The aim is to identify the biaxial strain in the (100) plane for which SiGeO4 (P2_12_12) exhibits a volume per atom of 8.58 Å³ within 0.02 Å³. The calculations employ PET-OMAD-S as implemented in UPET 0.3.1. The set of settings at which runs were possible comprises -1.2, 0, +1.2 and +2.4 % and no others.

The search starts at 0 % and returns 8.45 Å³.

The current value is too low. As stretching a crystal usually gives it more volume, the appropriate next setting is +2.4 %, for which the calculation returned 8.70 Å³.

A linear estimate from the last two runs gives about +1.2 %. The nearest setting that can be used is +1.2 %, yielding 8.58 Å³.

The result agrees with the target of 8.58 Å³ within the tolerance, which concludes the search.